The question was which of these 9 crystals of space group R32 reaches a minimum direct gap of 3.094 eV, give or take 0.100 eV. I worked through them one by one with LDA in FLEUR MaX-R8.1. All structures had been relaxed with PBE first, and I used them as they were.

Here are the candidates with their mean atomic mass, which I had beforehand:

\begin{tabular}{lr}
\hline
candidate & mean atomic mass (u) \\
\hline
ZnSnO3 & 46.42 \\
GaInO3 & 46.51 \\
SnPbO3 & 74.78 \\
PbTiO3 & 60.61 \\
SiPbO3 & 56.66 \\
ScGaO3 & 32.54 \\
ScAlO3 & 23.99 \\
ScInO3 & 41.55 \\
AlGaO3 & 28.94 \\
\hline
\end{tabular}

From what we already know about crystals of space group R32, a smaller minimum direct gap usually comes with a higher mean atomic mass. That guided the next pick.

For ZnSnO3, my first calculation, I got 1.041 eV. As the last result was too low, the search moved to a lower mean atomic mass and took ScAlO3 (23.99 u), giving 4.345 eV. A linear estimate from the two latest results gives a mean atomic mass near 32.48 u. I picked ScGaO3, whose mean atomic mass of 32.54 u is closest, and found 3.594 eV. From a linear estimate based on the last two results, the target should be near a mean atomic mass of 38.23 u. The closest remaining candidate is ScInO3, at 41.55 u, which gave 2.876 eV. In short, the search is over and nothing matched. The rule behind the search, together with what I have seen so far, puts the wanted mean atomic mass between 32.54 u and 41.55 u. Not one of the candidates left to try lies between those values. Across four runs, the closest I came was ScInO3, at 2.876 eV.